The lattice parameter a of ZnPb3S4 (R-3m) depends on the pressure. Runs with PBE+D3(BJ) in CP2K 2026.2 are used to find where it comes to 3.91 Å, within 0.01 Å. Runs can only be done at 0, 2, 4 and 6 GPa. Nothing in between is available.

Starting at 0 GPa, the calculation returns 4.02 Å.

So far the result is too high. It is known that pressure usually shortens the lattice parameters. This points to 2 GPa as the next setting, and it gives 3.98 Å.

Joining the last two results by a straight line gives about 5.5 GPa for the target. At 6 GPa, the nearest setting, the result is 3.91 Å.

The target of 3.91 Å is met within the tolerance, and the search finishes after three runs.

Each run described in this section is given in the table, ordered by when it was made.

| pressure (GPa) | a (Å) |
|---|---|
| 0 | 4.02 |
| 2 | 3.98 |
| 6 | 3.91 |